Goal: find the biaxial strain in the (001) plane that gives Ba2ZrTiO6 (Pmm2) a band gap of 2.974 eV, to within 0.008 eV. Each run is an r2SCAN calculation in VASP. Geometries were taken from an earlier relaxation with PBEsol. Calculations exist for -3, -2, -1 and 0 % and for no other settings.

We start at 0 %. The result is 2.814 eV. After a first run at the end of the range that came out too low, only one direction is left. -2 % gives 2.919 eV. A straight line through the last two points gives about -3.0 %. The nearest available setting is -3 %. It yields 2.972 eV. This lies within the tolerance of the target. The search took three runs.